This search goes through 15 crystals with the rock-salt structure to find one with a density of 3.322 g/cm³, within 0.200 g/cm³. The density is calculated for one candidate at a time, using r2SCAN in GPAW 26.7.0. For each candidate the mean atomic mass is already available:

```
candidate,mean atomic mass (u)
CuBr,71.72
RbBr,82.69
CaO,28.04
YAs,81.91
AgF,63.43
ScAs,59.94
CsF,75.95
NaH,12.00
LaAs,106.92
YN,51.46
VCl,43.20
AlTe,77.29
MgSn,71.51
LuN,94.49
LuS,103.52
```

The choice is guided by a trend seen in earlier results for crystals with the rock-salt structure: the ones with a higher mean atomic mass mostly have a higher density.

We start with LaAs, which gives 5.955 g/cm³.

That is too high, so we pick a crystal with a lower mean atomic mass next: AlTe, whose mean atomic mass is 77.29 u. It gives 5.162 g/cm³.

Too high, so the next candidate should have a lower mean atomic mass. We take ScAs (59.94 u) and get 4.845 g/cm³.

That is too high. The next candidate, VCl, has a lower mean atomic mass (43.20 u) and gives 3.747 g/cm³.

A linear estimate from the last two results points to a mean atomic mass of roughly 36.72 u. The closest remaining candidate is CaO, at 28.04 u, which gives 3.352 g/cm³.

This crystal meets the target of 3.322 g/cm³ within the tolerance, and the search ends.